**Reaching a target longitudinal speed of sound in ZnSe (zinc blende) by adjusting the biaxial strain in the (001) plane**

The target is a longitudinal speed of sound of 4.433 km/s for ZnSe (zinc blende), with a tolerance of 0.007 km/s. Runs with PBEsol in Quantum ESPRESSO 7.5 are made at different values of the biaxial strain in the (001) plane until it is met. The accessible settings are limited to -2, -1, 0, +1 and +2 %.

Starting at 0 %, the calculation returns 4.405 km/s. The result lies below the target. A single run gives no direction, so the next run is at +1 %. This yields 4.367 km/s.

A linear estimate from the last two results points to about −0.7 %. The closest setting that can be used is −1 %. It yields 4.435 km/s. This lies within the tolerance of the target, and the search ends.